Here we search for the pressure that brings the lattice parameter a of CsLiAu2Cl6 (I-4m2) to 7.17 Å, to within 0.02 Å. Each trial is a calculation with r2SCAN in GPAW. Only 0, 1.5, 3 and 4.5 GPa are available as settings for the runs, and any answer must be chosen from among them.

The first run is made at 0 GPa and gives a value of 7.33 Å. With a value that is too high, we can use what physics tells us to pick the next setting. In this case pressure usually shortens the lattice parameters, which points toward 1.5 GPa, and that setting gives 7.18 Å. The result lies within the tolerance, which means the search is finished. Reaching 7.17 Å took two runs.